The question here is which of 14 crystals of space group R32 has a transverse speed of sound of 1.9 km/s, within 0.1 km/s. The transverse speed of sound is calculated with SevenNet-0 in SevenNet 0.13.0, one candidate at a time. From earlier calculations, the volume per atom of each candidate is already known. Here they are:

```
candidate    volume per atom (Å³)
CdSnS3                     22.892
Cr3Pt2W3                   14.576
LuYO3                      14.294
Co2Ru3Mo3                  13.847
YAlO3                      11.699
NaLi3Ta4O12                11.253
HfTi2N3                    10.582
Nb3Pt2Mo3                  16.704
ScGaO3                     11.002
WTeO6                      12.816
AlInO3                     10.913
Co5Pd                      11.783
ZnSnO3                     11.898
ScIn3O6                    12.981
```

What helps here is that, for crystals of space group R32, earlier results show a larger volume per atom mostly going with a lower transverse speed of sound. I picked candidates on that basis.

The first calculation, for Co2Ru3Mo3, gave 2.4 km/s. The value is too high, so the next choice was Nb3Pt2Mo3, whose volume per atom is larger at 16.704 Å³. It came out at 1.9 km/s. That matches the target of 1.9 km/s within the tolerance, so this is the crystal I was looking for. It took two runs to find it.